For AlGaIn2N4 (Pc), we search for the biaxial strain in the (001) plane at which the minimum direct gap equals 0.61 eV within 0.01 eV. All runs use PBE in CP2K 2026.2. Runs are possible at -1.6, -0.8, 0, +0.8 and +1.6 %, and at no other setting.

We begin with +0.8 %. The result is 0.69 eV.
That is too high, and one run does not show which way to go, so we try 0 %. It gives 0.77 eV.
A straight line through the last two runs reaches the target at about +1.60 %. The nearest available setting, +1.6 %, gives 0.60 eV.
We accept this result, since it falls within the tolerance around the target 0.61 eV. The search ends after three runs.